In this exercise, the minimum optical phonon frequency of 8 crystals that contain sulfur is calculated one at a time with HSEsol in the unnamed plane-wave code until one comes within 3 cm⁻¹ of 110 cm⁻¹. Earlier calculations give the volume per atom of each candidate, listed in the table below.

```
candidate   structure  volume per atom (Å³)
CdSnS2         P4/mmm                21.494
CdPbS2         P4/mmm                22.683
LiAl2AgS4         I-4                20.045
NbS         NiAs type                14.949
MgCdS2         P4/mmm                18.591
NiS         NiAs type                12.591
TaS         NiAs type                14.813
LiGaSeS    I2_12_12_1                21.033
```

The choice is guided by earlier results for crystals that contain sulfur, where a lower minimum optical phonon frequency is mostly found together with a larger volume per atom. The first candidate is CdSnS2, with a minimum optical phonon frequency of 41 cm⁻¹. With the value below the target, TaS is chosen for its smaller volume per atom of 14.813 Å³. It yields 110 cm⁻¹. Here the search ends, since this is the crystal we wanted.